A maximum zone-centre phonon frequency without LO shift of 307.3 cm⁻¹, within 8.0 cm⁻¹, is looked for among 13 crystals that contain gallium. Candidates are calculated singly with r2SCAN+rVV10 in VASP 6.6.1. From earlier calculations, the following values of volume per atom are available for the candidates:

| candidate | structure | volume per atom (Å³) |
|---|---|---|
| Ga4TeSe2S | P3m1 | 25.2 |
| Ga4TeSe3 | P3m1 | 26.0 |
| GaInSe2 | R3m | 27.0 |
| GaS | R-3m | 21.6 |
| GaInS2 | P-6m2 | 23.8 |
| GaIn3Se3S | P3m1 | 27.4 |
| GaInS2 | P6_3mc | 23.8 |
| GaInS2 | R3m | 23.7 |
| GaCuS2 | P4/mmm | 15.5 |
| Ga3BiTe2Se4 | Cm | 27.7 |
| GaP | P6_3/mmc | 24.4 |
| GaN | P-6m2 | 13.2 |
| GaInTeSe | P-3m1 | 29.9 |

Earlier results for crystals that contain gallium show that those with a larger volume per atom mostly have a lower maximum zone-centre phonon frequency without LO shift. This was used to guide the choice of candidates.

1. The first candidate is GaN, for which 737.2 cm⁻¹ is obtained.
2. Since the value is too high, a larger volume per atom is looked for. GaInTeSe (29.9 Å³) is chosen and gives 257.5 cm⁻¹.
3. The linear estimate from the last two results is a volume per atom of about 28.2 Å³. The remaining candidate nearest to that is Ga3BiTe2Se4, at 27.7 Å³, and it gave 290.1 cm⁻¹.
4. The result is below the target. GaIn3Se3S, whose volume per atom is smaller (27.4 Å³), is calculated next, and 280.6 cm⁻¹ is obtained.
5. For GaIn3Se3S, the value moved away from the target, contrary to the rule of thumb. The volume per atom is therefore not the only factor, and the search goes on. With the result below the target, Ga4TeSe3 is calculated next, as its volume per atom of 26.0 Å³ is smaller. This yields 306.2 cm⁻¹.

The target of 307.3 cm⁻¹ is met within the tolerance, so this crystal is the one that was looked for.